# Dependence of the minimum direct gap of TiGeO4 (I-4m2) on biaxial strain in the (001) plane

This entry determines the biaxial strain in the (001) plane at which the minimum direct gap of TiGeO4 (I-4m2) reaches 3.14 eV, within 0.01 eV, using r2SCAN calculations in GPAW. All structures were first relaxed with PBEsol. Calculations are available only at the following settings: -2.4, -1.2, 0, +1.2 and +2.4 %.

Starting at +2.4 % yields 3.05 eV. Too low a value at the very first setting, which lies at one end of the range, leaves settings on one side only. Of these, 0 % is tried next and gives 3.10 eV.

A straight line through the last two runs reaches the target at about -1.9 %. The nearest available setting is -2.4 %, which gives 3.19 eV. On a straight line through the previous two results the target falls at about -1.1 %. Running at -1.2 %, the nearest setting, gives 3.14 eV. With that, the result lies within the tolerance, and the search stops after four runs.